The aim is to find the biaxial strain in the (0001) plane for which ScInO3 (R32) has a minimum direct gap of 2.93 eV, with a tolerance of 0.02 eV. Each run is a calculation with RPBE in SIESTA. Keep in mind that runs exist for -4.5, -3, -1.5 and 0 % only.

The search begins with a run at 0 %. The result is 2.80 eV. With the first run at the edge of the range and its value too low, there is just one direction left. We continue with -1.5 % and obtain 2.93 eV. That is close enough to the target of 2.93 eV, and the search ends after two runs.